The question is at which biaxial strain in the (010) plane the minimum direct gap of ZrHfN2O (Cm) reaches 2.771 eV, within 0.009 eV. I answered it with mBJ calculations in VASP. I took the crystal structures from an earlier relaxation with r2SCAN and did not relax them again. The only settings I can do runs at are 0, +1.5, +3 and +4.5 %.

I started at 0 % and got 2.842 eV.

With the first run placed at one end of the range of settings and its result too high, all remaining candidates lie on a single side. Among them, +1.5 % comes next, and it gives 2.776 eV. That is within the tolerance, so I stopped there.